Picking a crystal by density among crystals that contain selenium

Task: among 12 crystals that contain selenium, find one with a density of 6.925 g/cm³, within 0.090 g/cm³. Each candidate is calculated separately with PBEsol in VASP. The mean atomic mass of each candidate is already known and is listed below:

```
candidate            mean atomic mass (u)
Cd4Se3S (Cm)                           90
Al3GaSe6 (Cm)                          62
Mg4Cd4Se3S5 (R3m)                      59
ZnHgSe2 (R3m)                         106
Ag6SbPSe6 (R3)                         91
MgScSe2I (P2/m)                        71
Cd4SeS3 (P-43m)                        78
Ga2Ag2Se3S (C2)                        78
Ba2TiSnSe6 (P4/mmm)                    92
Ga2CdSe4 (Aem2)                        81
ZnCrSe2 (P3m1)                         69
ZnIn2Se4 (I-42m)                       87
```

Earlier results for crystals that contain selenium show that those with a higher mean atomic mass mostly have a higher density, and this guides the choice.

The search begins with MgScSe2I, whose density is 4.329 g/cm³. Since the result is too low, we pick a crystal with a higher mean atomic mass, namely ZnHgSe2 (106 u), and get 6.883 g/cm³. Since the result lies within the tolerance, the search is over and this crystal is the one sought.